To find which of 14 crystals of space group P4/mmm that contain germanium reaches an elastic constant C12 of 143.3 GPa within 5.0 GPa, the candidates are calculated in turn with PET-OMat-S in UPET.

Earlier calculations provide the mean nearest-neighbour distance for every candidate, as shown in the following table.

| candidate | mean nearest-neighbour distance (Å) |
|---|---|
| CuGeTe2 | 2.868 |
| Al3Ni5Ge2 | 2.518 |
| Ir2SiGe | 2.597 |
| Ge2TeS | 2.882 |
| Rh6SiGe | 2.669 |
| CuGeTeSe | 2.749 |
| GePbTeSe | 3.048 |
| GeSnTeS | 2.943 |
| GeSnTeSe | 2.998 |
| Pt4SiGe | 2.497 |
| Zn2Ru4GeSn | 2.646 |
| Ru2SiGe | 2.586 |
| GePb3S4 | 2.845 |
| Ge2SeS | 2.781 |

Previous results for crystals of space group P4/mmm that contain germanium point to a common trend, in which candidates with a larger mean nearest-neighbour distance mostly have a lower elastic constant C12. This trend is used to pick the next candidate.

1. The first calculation is for Rh6SiGe. Its elastic constant C12 comes out as 178.1 GPa.
2. To bring the value down, the next candidate should have a larger mean nearest-neighbour distance. The choice is Ge2SeS, at 2.781 Å, which gives 70.3 GPa.
3. From the last two points, a straight line predicts a mean nearest-neighbour distance of roughly 2.705 Å. The nearest remaining crystal is CuGeTeSe, with 2.749 Å. It yields 77.0 GPa.

The search over three runs did not find the crystal it was looking for. Based on the guiding rule and the values obtained, its mean nearest-neighbour distance should lie between 2.669 Å and 2.749 Å. No untried candidate falls in this window. The value closest to the aim was 178.1 GPa, for Rh6SiGe.